With SevenNet-l3i5 in SevenNet, the maximum zone-centre phonon frequency without LO shift of 11 crystals of space group Cm is calculated in turn to find one within 10.00 cm⁻¹ of 334.35 cm⁻¹. Earlier calculations supply the following values of bulk modulus:

| candidate | bulk modulus (GPa) |
|---|---|
| Si5Ge6Sn | 69.9 |
| SiGe3Sn2 | 57.8 |
| Zn2GaIn3O8 | 144.5 |
| TiTa2CN2 | 227.8 |
| Al7SbAs2P4 | 69.8 |
| Al2In3As3P2 | 58.6 |
| CaZn4CdO6 | 107.7 |
| MgZn2Cd3O6 | 105.0 |
| Mg4TeSeS2 | 44.3 |
| Hg4TeSeS2 | 39.6 |
| Ga7SbAs2P4 | 64.2 |

The choice is guided by earlier results for crystals of space group Cm: where the bulk modulus is higher, the maximum zone-centre phonon frequency without LO shift is mostly higher as well.

The search starts with Hg4TeSeS2: 225.15 cm⁻¹. The value is too low, so Si5Ge6Sn is tried next for its higher bulk modulus of 69.9 GPa. It gives 346.86 cm⁻¹. Through the last two results, a straight line meets the target near a bulk modulus of 66.8 GPa. Ga7SbAs2P4, with 64.2 GPa, is closest of those left and gives 337.31 cm⁻¹. This crystal is the one looked for, found after three runs.